Searching point defects in crystals that contain germanium for a given maximum gap near the Fermi level

Among 9 point defects in crystals that contain germanium, one with a maximum gap near the Fermi level of 0.43 eV, within 0.02 eV, is wanted. Calculations with rVV10 in the unnamed code treat one candidate at a time.

The distance to the site's neighbours of each candidate has been calculated before. The table that follows reports these results.

```
candidate    crystal structure                      defect  mean distance to neighbours (Å)
GeSnBi4Te8                C2/m   P-doped, cell of 28 atoms                            2.783
GeSb4Te6S                P-3m1  Ti-doped, cell of 48 atoms                            2.902
Ge2Sb2Te5                P-3m1                    12.5% Pb                            3.232
GeBi2Te4                   R3m  Sb-doped, cell of 28 atoms                            3.002
PdGeS3                    C2/m  Si-doped, cell of 30 atoms                            2.169
GeSb2Te2Se2                R3m  Pb-doped, cell of 28 atoms                            3.059
GeSb2Te4                   R3m  Pb-doped, cell of 28 atoms                            3.098
Ge4TeSeS2                   Pm                     12.5% N                            1.961
ScGe2SbTe5                P3m1  Ga-doped, cell of 36 atoms                            3.080
```

Among point defects in crystals that contain germanium, a larger distance to the site's neighbours has in earlier results mostly gone together with a smaller maximum gap near the Fermi level. The search draws on this tendency.

1. For Pb-doped GeSb2Te4, the first candidate, the calculation yields 0.24 eV.
2. The next candidate, P-doped GeSnBi4Te8, has a smaller distance to the site's neighbours of 2.783 Å, since the last result was too low. It gives 0.43 eV.

The tolerance is satisfied. The search ends with this crystal.